### Matching a target electron affinity across films with (11-20) faces that contain arsenic

For 13 films with (11-20) faces that contain arsenic, PBEsol calculations in the unnamed plane-wave code determine the electron affinity one crystal at a time until one matches 3.795 eV within 0.070 eV. The table below shows the band gap of each candidate, as found in earlier calculations.

| candidate | crystal structure | film | band gap (eV) |
|---|---|---|---|
| Ga3In2As5(11-20) | R3m | 6.2 Å | 0.282 |
| AlGa4As5(11-20) | R3m | 6.0 Å | 0.157 |
| GaInAs2(11-20) | P3m1 | 8.3 Å | 1.243 |
| Al2Ga3As5(11-20) | R3m | 6.0 Å | 0.163 |
| GaAs(11-20) | wurtzite | 12.0 Å | 1.094 |
| Cs4CdAsP(11-20) | R3m | 6.2 Å | 0.528 |
| Al3InBAs5(11-20) | R3m | 7.9 Å | 0.891 |
| GaAlAs2(11-20) | P3m1 | 16.0 Å | 1.057 |
| BaMg2As2(11-20) | P-3m1 | 6.7 Å | 0.661 |
| Ga2SbAs(11-20) | R3m | 4.2 Å | 1.202 |
| ZnInAsSe(11-20) | R3m | 4.2 Å | 1.849 |
| Ga4Sb2AsP(11-20) | – | 8 Å, P at the surface | 0.784 |
| Ga2BSbAs2(11-20) | P3m1 | 9.7 Å | 0.533 |

For films with (11-20) faces that contain arsenic, earlier results link a larger band gap to a smaller electron affinity in most cases, and the choice of the next candidate follows this trend. We start with Ga2BSbAs2(11-20), whose electron affinity comes out as 4.272 eV. That is too high, so the next candidate has a larger band gap: Ga4Sb2AsP(11-20), at 0.784 eV. It gives 4.040 eV. A straight line through the last two results puts the target at a band gap of about 1.049 eV. Among the remaining candidates, GaAlAs2(11-20) comes nearest (1.057 eV), and it gives 4.063 eV. The result for GaAlAs2(11-20) moves away from the target, against the rule of thumb, so the band gap is not all that counts. To bring the value down, the next candidate is Ga2SbAs(11-20), with a larger band gap of 1.202 eV. It gives 3.828 eV. That matches the target of 3.795 eV within the tolerance, and the search ends after four runs.